## A search among crystals that contain tungsten for a chosen mean nearest-neighbour distance

Which of 10 crystals that contain tungsten has a mean nearest-neighbour distance of 1.9880 Å, within 0.0300 Å? To find out, I calculated the mean nearest-neighbour distance of the candidates one at a time with r2SCAN in VASP 6.6.1. Each candidate's mean atomic mass, known in advance, is given below:

| candidate | structure | mean atomic mass (u) |
|---|---|---|
| IrW3O8 | Immm | 73 |
| AlCoCuW | P4mm | 83 |
| VW3O8 | Cmmm | 61 |
| TiRu5W4 | P4/mmm | 129 |
| Ti2W2CN | I-4m2 | 82 |
| TiNbAl2W2C2 | P3m1 | 73 |
| NbW4 | I4/mmm | 166 |
| Ti2CuW3 | C2 | 118 |
| Pt2WMo | Pmm2 | 167 |
| Nb4WMo3 | I4/mmm | 105 |

In earlier results for crystals that contain tungsten, the mean atomic masses and mean nearest-neighbour distances mostly rise together, a higher mean atomic mass going with a larger mean nearest-neighbour distance. I used this when choosing among the candidates.

1. The search began with AlCoCuW, which gave 2.4634 Å.
2. The result being too high, the next candidate was VW3O8, which has a lower mean atomic mass (61 u). It gave 1.9533 Å.
3. To bring the value up, the next crystal needed a higher mean atomic mass. I took IrW3O8, with 73 u, and the result was 1.9824 Å.

This is the crystal sought. The search took three runs in total.